I looked for the pressure at which the minimum direct gap of CuI (zinc blende) hits 1.312 eV (tolerance 0.005 eV), using LDA in VASP. Runs are only available at 0, 0.5, 1 and 2 GPa.

Starting at 0 GPa: 1.261 eV.

1 GPa comes next, because the first run sat at the limit of the settings and fell short, leaving only one side. It gives 1.313 eV.

That is close enough, so the search stops after two runs.

An interpolation between the runs puts exactly 1.312 eV at about 0.981 GPa.